At which strain along [110] under uniaxial stress does the band gap of Ba2ZrO4 (I4/mmm) reach 3.032 eV, within 0.009 eV? We answer this with calculations using RPBE in SIESTA. The geometry of each crystal comes from an earlier relaxation with PBE, a separate method. Runs are available at -3, -1.5, 0, +1.5 and +3 % and at no other settings.

Starting at 0 %, the calculation returns 3.078 eV. The value is above the target, but a single run does not show the direction. A second run at +3 % gives 2.984 eV. From a linear estimate through the last two runs we get about +1.5 %, so we run at the nearest available setting, +1.5 %. It gives 3.032 eV. This result is close enough to the target, so the search stops after three runs.